This section searches 10 films with (11-20) faces that contain selenium for an ionisation energy of 6.03 eV ± 0.05 eV. Calculations use r2SCAN in VASP, one candidate at a time.

Earlier calculations give the following mean nearest-neighbour distance for each candidate.

| candidate | crystal structure | film | mean nearest-neighbour distance (Å) |
|---|---|---|---|
| GeSnTeSe(11-20) | R3m | 8.4 Å | 2.692 |
| GeSn2Te2Se(11-20) | P3m1 | 6.4 Å | 2.712 |
| GaIn2Te2Se(11-20) | P3m1 | 8.4 Å | 2.760 |
| HgSe(11-20) | wurtzite | 6.6 Å | 2.620 |
| SnPb2Te2Se(11-20) | P-3m1 | 4.4 Å | 2.887 |
| Zn3SeS2(11-20) | P3m1 | 7.7 Å | 2.297 |
| MgCd2Te2Se(11-20) | P3m1 | 4.5 Å | 2.645 |
| In4CdP4Se(11-20) | R3m | 8.4 Å | 2.524 |
| Pb3Se2S(11-20) | P-3m1 | 4.3 Å | 2.772 |
| Sn3Te2Se(11-20) | P-3m1 | 8.7 Å | 2.866 |

Among films with (11-20) faces that contain selenium, a larger mean nearest-neighbour distance has mostly gone with a lower ionisation energy in earlier results, and the search uses this.

Candidate 1: Pb3Se2S(11-20), result 4.94 eV.

The value is too low. In4CdP4Se(11-20), whose mean nearest-neighbour distance is smaller at 2.524 Å, is calculated next and gives 5.52 eV.

Linear estimate from the last two results: mean nearest-neighbour distance ≈ 2.306 Å. Nearest remaining candidate: Zn3SeS2(11-20) (2.297 Å), result 6.20 eV.

No untried candidate has a mean nearest-neighbour distance in the interval from 2.297 Å to 2.524 Å, which is where the results so far and the search rule place the wanted crystal. The search therefore ended without finding it. The closest result was 6.20 eV, obtained for Zn3SeS2(11-20).